This entry searches 10 crystals of two elements for a density of 6.62 g/cm³, allowing a deviation of 0.20 g/cm³. Each candidate is calculated separately with optB86b-vdW in VASP. The candidates, together with their known mean atomic mass, are as follows:

```
candidate    structure  mean atomic mass (u)
CdO          rock salt                 64.20
TaF3         ReO3 type                 59.49
Mg3Sb2           P-3m1                 63.29
BN            P6_3/mmc                 12.41
BAs        zinc blende                 42.87
HgS        zinc blende                116.33
InTe         rock salt                121.21
SrMg2         P6_3/mmc                 45.41
Al2O3             R-3c                 20.39
MgI2         CdI2 type                 92.70
```

Within crystals of two elements, earlier calculations show that a higher density mostly accompanies a higher mean atomic mass. Candidates are chosen with this in mind.

The first calculation concerns BN, and the result is 2.34 g/cm³.

As the result falls short of the target, the next candidate should have a higher mean atomic mass. MgI2, with 92.70 u, gives 4.51 g/cm³.

A higher mean atomic mass is called for, as the last value was too low. For InTe, with a mean atomic mass of 121.21 u, the calculation gives 6.63 g/cm³.

This value agrees with the target of 6.62 g/cm³ within the tolerance, so this crystal is the one sought.